The aim was to find the pressure that brings the lattice parameter a of HgSe (zinc blende) to 6.015 Å, within 0.010 Å. The calculations used PBEsol in VASP. The accessible settings are restricted to 0, 2, 4, 6 and 8 GPa.

The starting point was 0 GPa, which gave 6.146 Å.

So far the result is too high. It is known that pressure usually shortens the lattice parameters. The search therefore moves to 2 GPa. There the value is 6.073 Å.

Drawing a straight line through the last two results gives about 3.6 GPa for the target. The closest setting available, 4 GPa, gave 6.013 Å.

This meets the tolerance. In total, the search required three runs.

All runs are collected in the following table in chronological order.

```
pressure (GPa)  a (Å)
0               6.146
2               6.073
4               6.013
```